This part of the data set asks which of 8 single layers has an effective electron mass of 0.10 mₑ, within 0.02 mₑ. The effective electron mass is calculated for one candidate at a time with PBEsol in FLEUR.

For each candidate, the band gap is already known from previous calculations. These values are listed below.

<table>
<tr><th>candidate</th><th>band gap (eV)</th></tr>
<tr><td>SnBi2Te4</td><td>0.71</td></tr>
<tr><td>CaHI</td><td>3.79</td></tr>
<tr><td>HfO2</td><td>4.82</td></tr>
<tr><td>Mo2Se3S</td><td>1.60</td></tr>
<tr><td>CaHCl</td><td>3.76</td></tr>
<tr><td>CaHBr</td><td>4.06</td></tr>
<tr><td>BaBi2Te4</td><td>1.13</td></tr>
<tr><td>SnO2</td><td>2.75</td></tr>
</table>

For single layers, the band gap and the effective electron mass have mostly risen together in earlier results. Those with a larger band gap tend to have a larger effective electron mass, and this guides the choice.

1. The search starts with CaHCl, whose effective electron mass turns out to be 0.59 mₑ.
2. The last result is too high, so a crystal with a smaller band gap is next: Mo2Se3S, whose band gap is 1.60 eV. It gives 0.60 mₑ.
3. The result for Mo2Se3S moved away from the target, against the rule of thumb. So the band gap is not all that counts, and the search continues. To bring the result down, the search picks a crystal with a smaller band gap: SnBi2Te4 (0.71 eV). It gives 0.10 mₑ.

The search stops here, since this crystal is the one that was looked for.